### Screening crystals of space group P3m1 for a target effective electron mass

The task is to find which of 12 crystals of space group P3m1 has an effective electron mass of 0.064 mₑ, within 0.010 mₑ. The effective electron mass is calculated for one candidate at a time with r2SCAN in VASP. Earlier calculations give the minimum direct gap of each candidate, listed below.

| candidate | minimum direct gap (eV) |
|---|---|
| Zn5PbSe6 | 1.348 |
| Al5In3Sb8 | 0.674 |
| Be3Cd3SeS5 | 2.134 |
| AlIn5As2P4 | 0.915 |
| Cd4TeSe2S | 0.472 |
| Al5GaAs6 | 1.782 |
| Mg2Hg2SeS3 | 0.892 |
| Mg3Cd3Te5Se | 1.201 |
| Zn2HgTe3 | 0.653 |
| Mg4SiSnO8 | 3.687 |
| Zn6TeSe3S2 | 0.821 |
| MgCd2Se2S | 1.349 |

Among crystals of space group P3m1, a larger minimum direct gap mostly goes with a larger effective electron mass, according to earlier results. This guides the choice of candidates. The first candidate is Mg2Hg2SeS3, with an effective electron mass of 0.129 mₑ. Since the value is above the target, a crystal with a smaller minimum direct gap is chosen next. This is Zn2HgTe3, at 0.653 eV, and it gives 0.062 mₑ. At 0.062 mₑ, Zn2HgTe3 meets the target of 0.064 mₑ. In total, two runs were needed.